Finding the strain along [100] under uniaxial stress that gives GaIn7 (Cmmm) the wanted volume per atom

To find the strain along [100] under uniaxial stress that gives GaIn7 (Cmmm) a volume per atom of 26.889 Å³ (within 0.006 Å³), I ran SIESTA with PBE at several settings. We can only run it at -0.75, 0, +0.75 and +1.5 %.

The first run, at 0 %, gave 26.860 Å³.

The value so far is too low. We know that stretching a crystal usually gives it more volume. So I tried +1.5 % next. It gives 26.935 Å³.

Drawing a straight line through the last two points gives about +0.58 %. The closest I could run was +0.75 %, which gave 26.891 Å³.

So +0.75 % does it, with 26.891 Å³. In total I needed three runs.